This entry records a search for the biaxial strain in the (001) plane that brings the net spin moment per atom of FeRh (CsCl type) to 2.094 μB, with a tolerance of 0.004 μB. Each run uses PBEsol in VASP 6.6.1. Runs can be carried out at -4.5, -3, -1.5 and 0 %, and nowhere in between.

The first run, at -3 %, gives 2.072 μB. As the result is too low and the direction is not yet known, a further run is made at -1.5 %. This gives 2.095 μB. That is close enough to the target of 2.094 μB, and the search stops after two runs.